This search targets a volume per atom of 32.2 Å³ (within 0.2 Å³) for InSb (zinc blende), varying the share of In replaced by Al. All runs use LDA in VASP. Runs can be performed at 0, 25, 50, 75 and 100 %, but not at any intermediate setting.

Starting at 100 %, we obtain 28.8 Å³. A value that is too low at an end setting leaves only one direction open. Moving that way, we try 75 % next and find 29.9 Å³. The last two runs suggest, on a straight line, a setting of about 23 %. We use 25 % and get 32.3 Å³. This matches the target of 32.2 Å³ within the tolerance, so the search ends.